The question is at which share of O replaced by S the refractive index of BaO (rock salt) equals 2.229, to within 0.002. It is answered by PBEsol calculations carried out in VASP. Runs are available only at the following settings: 0, 25, 50, 75 and 100 %.

First run: setting 0 %, result 2.070. Run 1 was made at an extreme setting, and its result was too low. The search therefore continues on one side only, with 50 %. Result: 2.206. Moving further in the same direction, to 100 %, gives 2.235. The target is bracketed by 50 % and 100 %. Run at 75 %, in between: 2.230. The search is terminated: the tolerance is satisfied after four runs. Interpolation between the runs gives exactly 2.229 at about 74.0 %.